Which of 12 crystals that contain magnesium has a band gap of 3.4 eV, within 0.2 eV? The band gap is calculated with SCAN in GPAW, one candidate at a time. The structures used here come from an earlier relaxation with PBEsol.

The mean atomic mass of each candidate is already known and listed below.

| candidate | structure | mean atomic mass (u) |
|---|---|---|
| MgPb2SeS2 | P-3m1 | 96.97 |
| Mg2Pb | antifluorite | 85.27 |
| MgAl2C2 | P-3m1 | 20.46 |
| MgH2 | rutile | 8.77 |
| Lu2MgGa | Heusler | 110.99 |
| MgZn2Te3 | I-4m2 | 89.64 |
| Mg2Pt | antifluorite | 81.23 |
| MgHgHF3 | Cmcm | 47.15 |
| MgS3 | P-42_1m | 30.12 |
| CaMgC2O6 | R-3 | 18.44 |
| MgTi2PbO6 | I4mm | 42.32 |
| MgGeO3 | R-3 | 28.99 |

For crystals that contain magnesium, earlier results suggest that a higher mean atomic mass usually comes with a smaller band gap, so the choice follows that trend.

The first candidate is MgZn2Te3. Its band gap comes out as 1.9 eV. This is too low, so a crystal with a lower mean atomic mass is taken next: MgHgHF3, with 47.15 u. It gives 3.4 eV. This crystal is the one sought, and the search ends.